## Screening crystals of four elements for a wanted elastic constant C33

Which of 11 crystals of four elements has an elastic constant C33 of 123.2 GPa, within 10.0 GPa? The elastic constant C33 is calculated with PET-MAD-S 1.6 in UPET, one candidate at a time.

The table lists the mean nearest-neighbour distance of every candidate, as known from earlier calculations.

```
candidate,structure,mean nearest-neighbour distance (Å)
AlGa4BN6,P3m1,1.83
Ti2TaSiC2,P6_3mc,2.23
TiNbAlC,R3m,2.32
ZrHf2AsC,R3m,2.46
Al2GaAs2P,I-4m2,2.42
LaLuV2O8,I-4m2,1.82
TaNb2CN2,P-6m2,2.23
Cd4TeSe2S,P3m1,2.64
CuPdSnSb,P3m1,2.68
B3SbAsP,P3m1,2.04
SrPd2GeAs,I4mm,2.69
```

Earlier results for crystals of four elements show that those with a larger mean nearest-neighbour distance mostly have a lower elastic constant C33. This guides the choice.

First: Ti2TaSiC2, giving 283.4 GPa. Too high. Next is ZrHf2AsC, whose mean nearest-neighbour distance is larger (2.46 Å). Result: 240.2 GPa. To come down, the search turns to a larger mean nearest-neighbour distance: CuPdSnSb (mean nearest-neighbour distance 2.68 Å) yields 148.1 GPa. Above the target, so a larger mean nearest-neighbour distance is needed: SrPd2GeAs, at 2.69 Å, gives 121.1 GPa. This matches 123.2 GPa within the tolerance, so this crystal is the one looked for.